### Finding the number of layers that gives CdI2 (P3m1) a chosen minimum direct gap

The minimum direct gap of CdI2 (P3m1) is to be brought to 4.139 eV, within 0.006 eV, by choosing the number of layers. PBE0@PBE calculations in GPAW are used. The crystal structures had been relaxed with r2SCAN+D3(BJ) before these calculations. Runs can be made at 1, 2, 3 and 4 layers only.

The first run is made at 1 layer. The result is 4.341 eV. A result that is too high at an extreme setting leaves settings on one side only. The search therefore continued with 2 layers. This run gave 4.178 eV.

The last step went the right way but not far enough. The next run is at 3 layers, further on. It gives 4.142 eV. This is close enough to the target. The search took three runs in all.